We want the density of Ti3Co2NiSi3 (Amm2) to equal 5.95 g/cm³, within 0.01 g/cm³. The setting we vary is the strain along [100] under uniaxial stress. Each run is a PBEsol calculation in VASP. Keep in mind that only a few settings are available. They are -3, -1.5, 0, +1.5 and +3 %.

Let us start with +1.5 %. The result is 5.87 g/cm³. The current value is too low. Here the physics helps, since stretching a crystal usually lowers its density. The next setting is therefore 0 %. It gives 5.90 g/cm³. A linear estimate from the last two runs points to about -2.5 %. We cannot use that exact value. The closest setting is -3 %, and it gives 5.95 g/cm³. The result is close enough to the target of 5.95 g/cm³. We can stop the search now.